The effective hole mass of ZrTiO4 (Cmmm) is to reach 2.065 mₑ, within 0.010 mₑ, by choice of the strain along [010] under uniaxial stress. Runs use PBEsol in VASP. The settings open to calculation are 0, +0.75, +1.5 and +2.25 %, and no others.

Starting at 0 % gives 1.952 mₑ.

The result of the first run, made at an end of the range, is too low. Only settings on one side are left, and +1.5 % comes next, giving 2.143 mₑ.

Taking the last two runs as a straight line, the target falls at about +0.89 %. The closest setting available, +0.75 %, yields 2.063 mₑ.

This meets the target within the tolerance. The search ends after three runs.